Finding a given ionisation energy within films with (010) faces

The aim is to find, among 16 films with (010) faces, one with an ionisation energy of 7.9 eV, within 0.1 eV. Candidates are calculated one by one with PBEsol in GPAW 26.7.0. Structures come from a prior relaxation with PBE.

The table lists the band gap for each candidate, taken from earlier calculations.

| candidate | crystal structure | film | band gap (eV) |
|---|---|---|---|
| MgV2O6(010) | C2/m | 3.5 Å | 2.3 |
| Ge2N2O(010) | Cmc2_1 | 11.7 Å | 1.7 |
| Zn2Cd2Hg2Te3Se3(010) | – | 9 Å, Se at the surface | 0.8 |
| SiO2(010) | Pna2_1 | 10.7 Å | 4.0 |
| Zr2WO6(010) | – | 8 Å, W at the surface | 1.3 |
| Al2Ga2AsN3(010) | Cm | 8.4 Å | 0.9 |
| AlBN2(010) | Cm | 5.3 Å | 1.9 |
| RbAlO2(010) | Pna2_1 | 11.9 Å | 2.6 |
| Zn2Cd3S5(010) | Cm | 6.0 Å | 1.9 |
| TeO2(010) | P2_12_12_1 | 5.1 Å | 2.9 |
| HfTiO4(010) | P2_1/m | 5.5 Å | 3.6 |
| Si4GeC(010) | Cm | 3.6 Å | 0.8 |
| Zn3Te2S(010) | Cm | 6.3 Å | 1.6 |
| YScInN3(010) | – | 7 Å, Y at the surface | 1.1 |
| BeCd2Se2S(010) | Imm2 | 6.1 Å | 1.4 |
| Si2N2O(010) | Cmc2_1 | 8.3 Å | 3.0 |

Within films with (010) faces, earlier results indicate that the ionisation energy is mostly higher where the band gap is larger. This guides which candidate comes next. The first run, on TeO2(010), yields 5.4 eV. The value falls short of the target, which points to a larger band gap. SiO2(010), with 4.0 eV, gives 7.9 eV. That matches the target of 7.9 eV, so this is the crystal sought. The search ends after two runs.